# Finding the biaxial strain in the (001) plane at which Ni2CuAg3Sn2 (P-4m2) reaches a target density

Using SevenNet-0 in SevenNet 0.13.0, we searched for the biaxial strain in the (001) plane at which the density of Ni2CuAg3Sn2 (P-4m2) equalled 9.59 g/cm³ within 0.01 g/cm³. Runs could be carried out only at -1.6, -0.8, 0, +0.8 and +1.6 %, so the search was restricted to these settings.

The first run, at 0 %, gave 9.51 g/cm³. Given a value that was too low, and given that stretching a crystal usually lowers its density, the search moved to -1.6 %. The calculation returned 9.58 g/cm³. With the result inside the tolerance around the target of 9.59 g/cm³, the search finished after two runs.